**Finding a crystal with a chosen density among crystals of space group C2 that contain silicon**

The task is to pick from 13 crystals of space group C2 that contain silicon the one whose density comes within 0.20 g/cm³ of 4.12 g/cm³. Calculations with PET-OMat-S in UPET are run for one candidate at a time.

For each candidate we already know the mean atomic mass, as shown in the following table.

| candidate | mean atomic mass (u) |
|---|---|
| Si2GeO6 | 25.0 |
| TiSi2O6 | 22.2 |
| CsRbLa2Si8 | 60.1 |
| TiNiSi2Ge2 | 51.3 |
| Si3SnO8 | 27.6 |
| SiSn2CO8 | 33.8 |
| Ba4Si5Ge3 | 75.6 |
| ZrHfTi2Si6Ge2 | 56.6 |
| SiGeO4 | 27.5 |
| HfNbSi2Ge2 | 78.8 |
| Cu4SiCO6 | 32.5 |
| TiWSi2Ge2 | 72.2 |
| Ta2Si3Ge | 86.5 |

To guide the choice, we use what earlier results for crystals of space group C2 that contain silicon show, namely that a higher mean atomic mass usually comes with a higher density.

Beginning with SiGeO4, we find 2.83 g/cm³.

The value lies below the target, so the next candidate should have a higher mean atomic mass. We take SiSn2CO8, with 33.8 u, and obtain 3.95 g/cm³.

With this result the search ends, since the crystal matches the target of 4.12 g/cm³.